Adjusting the biaxial strain in the (0001) plane to obtain a chosen mean nearest-neighbour distance for NbSeS (P3m1)

To find the biaxial strain in the (0001) plane at which NbSeS (P3m1) has a mean nearest-neighbour distance of 2.527 Å, within 0.001 Å, a series of PBE+D3(BJ) calculations was run in GPAW. Runs can be performed at 0, +0.8, +1.6 and +2.4 %, and at no settings in between.

We start at 0 %, where the calculation yields 2.516 Å. At this point the result is too low. It is known that stretching a crystal usually moves its atoms apart. This points the search toward +0.8 %, where the value is 2.522 Å. A straight line through the last two runs reaches the target at about +1.47 %. The nearest available setting is +1.6 %, which gives 2.528 Å. That value is close enough to the target of 2.527 Å, and no further runs are needed.

The following table gathers every run from the preceding description, in chronological order.

| strain (%) | mean nearest-neighbour distance (Å) |
|---|---|
| 0 | 2.516 |
| 0.8 | 2.522 |
| 1.6 | 2.528 |